We sought the strain along [0001] under uniaxial stress at which the minimum direct gap of InP (wurtzite) reaches 1.05 eV, within 0.01 eV, using G0W0@PBE calculations in VASP. Structural relaxation had been carried out with r2SCAN before the present calculations. Runs are available at -1, 0, +1 and +2 % and at no other settings.

We began at 0 %, which yields 1.14 eV.

This is too high, and since a single run does not indicate which direction to take, a second run was performed at +1 %. It gives 1.05 eV.

This lies within the tolerance, and the search ends here.